Screening crystals of three elements by bulk modulus

Among 12 crystals of three elements, we look for one with a bulk modulus of 127 GPa, to within 5 GPa. Each candidate is calculated in turn with MACE-MPA-0, using MACE.

For each candidate the volume per atom is known from earlier calculations, and the values are as follows.

| candidate | structure | volume per atom (Å³) |
|---|---|---|
| TlCuO2 | P-4m2 | 14.728 |
| InTlTe2 | I4/mcm | 35.032 |
| Mg6ZnS7 | R-3m | 17.579 |
| GePb3C2 | Imm2 | 22.322 |
| MgCu3O4 | P3m1 | 11.781 |
| WGeC2 | P-4m2 | 12.418 |
| HfTaSi | Fmmm | 17.338 |
| CdPbS2 | P4/mmm | 24.058 |
| MnPbO4 | Cmmm | 12.251 |
| Ag3Pd3Sn2 | P-6m2 | 17.816 |
| KGaO2 | R-3m | 12.548 |
| YTaO4 | P2_1/c | 13.477 |

We are guided by earlier results for crystals of three elements, in which those with a larger volume per atom mostly show a lower bulk modulus.

The search begins with KGaO2, whose bulk modulus turns out to be 104 GPa.

Too low. The next candidate, MgCu3O4, has a smaller volume per atom of 11.781 Å³ and gives 127 GPa.

This crystal satisfies the requirement, and we can stop after two runs.